**Finding a target density among crystals that contain nitrogen**

Among 11 crystals that contain nitrogen, one with a density of 5.512 g/cm³ (tolerance 0.200 g/cm³) is wanted. Candidates are calculated singly with PBEsol in CP2K 2026.2.

The table below lists the known mean atomic mass for every candidate.

| candidate | structure | mean atomic mass (u) |
|---|---|---|
| LiZnN | half-Heusler | 28.78 |
| AlGaAsN | Cm | 46.41 |
| Sc3S2N | Immm | 35.50 |
| Si2GeN4 | P2_1/m | 26.40 |
| Ti2N2O | Cmc2_1 | 27.95 |
| GaIn3N4 | P3m1 | 58.78 |
| Ta3BiN4O4 | Cm | 72.65 |
| ZrTiN2 | P-6m2 | 41.78 |
| TiMoN2 | P-6m2 | 42.96 |
| TlGe2AsN4 | I-4 | 60.07 |
| HfTa7N8 | Cmmm | 97.32 |

In earlier results for crystals that contain nitrogen, the density is mostly higher where the mean atomic mass is higher. The search relies on this within these crystals.

The search begins with Ta3BiN4O4, whose density is 8.458 g/cm³.

Above the target, so the search turns to a lower mean atomic mass. GaIn3N4, at 58.78 u, yields 6.616 g/cm³.

Joining the last two results by a straight line gives a mean atomic mass of about 50.47 u. AlGaAsN, with 46.41 u, is nearest among those left and yields 4.651 g/cm³.

The search was aimed at 5.512 g/cm³ and is now closed without a result. Going by the results and the rule used to pick candidates, the mean atomic mass should lie between 46.41 u and 58.78 u. No untried candidate sits in that interval. The best approach came from AlGaAsN, with 4.651 g/cm³.